The candidates are 10 crystals that contain oxygen, and the target is a density of 13.453 g/cm³, within 0.100 g/cm³. Calculations with MACE-MPA-0 in MACE 0.3.16 treat them one at a time. Known values of mean atomic mass for the candidates are as follows.

| candidate | mean atomic mass (u) |
|---|---|
| Ca2CuO3 (Immm) | 31.95 |
| Ca2SiGeO6 (Fm-3m) | 27.69 |
| Li2TiCoO4 (P1) | 23.08 |
| SrSiGePbO6 (Pmmm) | 49.15 |
| ScNbSn2O6 (P4/mmm) | 47.13 |
| TiFeBi2O6 (Amm2) | 61.77 |
| Mg2ZnCdO4 (R-3m) | 36.30 |
| BaTiSnPbO6 (Pm) | 60.71 |
| SrZr2SnO6 (P4/mmm) | 48.48 |
| Hf4CO3 (Pmmm) | 96.75 |

Among crystals that contain oxygen, a higher mean atomic mass mostly goes with a higher density, according to earlier results. The search uses this trend to pick the next candidate.

Calculation starts with SrZr2SnO6, whose density comes out at 5.463 g/cm³. The next candidate, TiFeBi2O6, has a higher mean atomic mass of 61.77 u, chosen because the last result was too low. Its result is 6.414 g/cm³. The value is too low, which points to a higher mean atomic mass. The next candidate, Hf4CO3 at 96.75 u, gives 13.389 g/cm³. This is the crystal sought, and the search ends.